**Which of the crystals with the Heusler structure that contain silicon has the mean nearest-neighbour distance we want**

Among 11 crystals with the Heusler structure that contain silicon, is there one whose mean nearest-neighbour distance comes to 2.535 Å, within 0.010 Å? The mean nearest-neighbour distance of each candidate is worked out in turn, using PBEsol in VASP. The table below gives the mean atomic mass, already known, for each of the candidates.

| candidate | mean atomic mass (u) |
|---|---|
| MnRu2Si | 71.29 |
| MnAg2Si | 74.69 |
| LiCu2Si | 40.53 |
| VCo2Si | 49.22 |
| MnGa2Si | 55.62 |
| LiNi2Si | 38.10 |
| Co2NiSi | 51.16 |
| Ru2SiGe | 75.71 |
| Co2WSi | 82.45 |
| CrFe2Si | 47.94 |
| Mn2CrSi | 47.49 |

Among crystals with the Heusler structure that contain silicon, a higher mean atomic mass has usually gone hand in hand with a larger mean nearest-neighbour distance. That pattern steers the search. Beginning with CrFe2Si, we obtain a mean nearest-neighbour distance of 2.393 Å. Too low, so we turn to a higher mean atomic mass, choosing MnRu2Si (71.29 u), which gives 2.532 Å. That settles it: this is the crystal that meets the target of 2.535 Å.